The biaxial strain in the (001) plane at which FeNi3 (Cu3Au type) reaches a target density

The aim is to find the biaxial strain in the (001) plane at which the density of FeNi3 (Cu3Au type) reaches 8.651 g/cm³, to within 0.010 g/cm³. This is determined from calculations with optB88-vdW in VASP. Calculations are available only at -1.2, 0, +1.2 and +2.4 %.

At 0 %, the first calculation gives 8.732 g/cm³. At this stage the result is too high. It is known that stretching a crystal usually lowers its density, so the search moved to +2.4 %, which gave 8.567 g/cm³.

On a linear estimate from the two latest runs, the target lies near +1.2 %. The nearest setting is +1.2 %, giving 8.645 g/cm³. The result is within the tolerance, and no further runs are needed.

The runs discussed, in the order in which they were done:

| strain (%) | density (g/cm³) |
|---|---|
| 0 | 8.732 |
| 2.4 | 8.567 |
| 1.2 | 8.645 |